Share of S replaced by Te and the volume per atom of CuInS2 (I-42d)

PET-OMat-S calculations in UPET locate the share of S replaced by Te that gives CuInS2 (I-42d) a volume per atom of 28.40 Å³, within 0.50 Å³. The available runs cover 0, 25, 50, 75 and 100 % and no settings in between.

The first run, at 25 %, gives 23.82 Å³. That is too low, and one run does not show which way to go, so the second run uses 75 %. It gives 28.54 Å³. This is close enough to 28.40 Å³ to meet the tolerance, so no further runs follow. Interpolating between the runs, exactly 28.40 Å³ would occur at about 73.5 %.